## Finding the biaxial strain in the (0001) plane that gives In4Se3S (R3m) a chosen band gap

We look for the biaxial strain in the (0001) plane that brings the band gap of In4Se3S (R3m) to 0.93 eV within 0.02 eV, using r2SCAN+D3(BJ) in VASP. All structures were relaxed with PBE+D3(BJ) before these calculations. The set of possible settings consists of -2.4, -1.6, -0.8 and 0 % and nothing in between.

We begin with 0 %. The result is 0.62 eV. We start at the end of the available settings, and the value comes out too low. The remaining settings all lie on one side, so we take -1.6 % next and find 0.93 eV. The result meets the target 0.93 eV within the tolerance, and we stop here after two runs.